Tuning VMoP2I2 (P-6m2) to a set maximum atomic spin moment through the pressure

Search for VMoP2I2 (P-6m2): at what pressure is the maximum atomic spin moment equal to 0.13 μB, within 0.06 μB? Each run is a PBEsol calculation in Quantum ESPRESSO. Before these calculations, all structures had been relaxed with rev-vdW-DF2. Runs are available only at 0, 0.5, 1 and 1.5 GPa.

At 0.5 GPa, the first run gives 1.38 μB. That is too high. One run does not show which way to go. A second run is made at 1.5 GPa. It gives 0.02 μB. The target lies between the results at 0.5 GPa and 1.5 GPa. So the next run is at 1 GPa, between them. It gives 0.16 μB. That is close enough to 0.13 μB. Search done after three runs.

The table below gives every run described above, in order.

| pressure (GPa) | max. spin moment of an atom (μB) |
|---|---|
| 0.5 | 1.38 |
| 1.5 | 0.02 |
| 1 | 0.16 |